Solution: the biaxial strain in the (010) plane needed for a given density of TiTaSi2 (Cmmm)

We look for the biaxial strain in the (010) plane that brings the density of TiTaSi2 (Cmmm) to 7.782 g/cm³, allowing a deviation of 0.009 g/cm³. Each run uses PET-OMAD-S in UPET. Keep in mind that the crystal can be computed at -0.8, 0, +0.8 and +1.6 % only.

The search begins with a run at 0 %, which gives 7.899 g/cm³. The value so far is too high. Since stretching a crystal usually lowers its density, the next setting to try is +0.8 %, which gives 7.838 g/cm³. A straight line through the last two runs reaches the target at about +1.53 %. The nearest available setting is +1.6 %, which gives 7.783 g/cm³. Since this value lies within the tolerance, no further run is needed.